At which thickness of a film with (110) faces does the band gap of PbSe (rock salt) come to 1.507 eV, to within 0.050 eV? This question is addressed through PBEsol calculations carried out in the unnamed code. Only the settings 4.4, 8.7, 13.1 and 17.5 Å are open to calculation in the present work.

The initial run was made at 17.5 Å and produced 0.627 eV. The starting setting was the most extreme one available. Its value fell short of the target. Settings on the far side do not exist, so the search moved the other way. With 8.7 Å, the value is 1.025 eV. As the last step did not go far enough, though in the right direction, the next setting was 4.4 Å. It produced 1.535 eV. The tolerance is met, and the search is accordingly closed.

The runs described above are listed below in the order in which they were carried out.

```
thickness (Å),band gap (eV)
17.5,0.627
8.7,1.025
4.4,1.535
```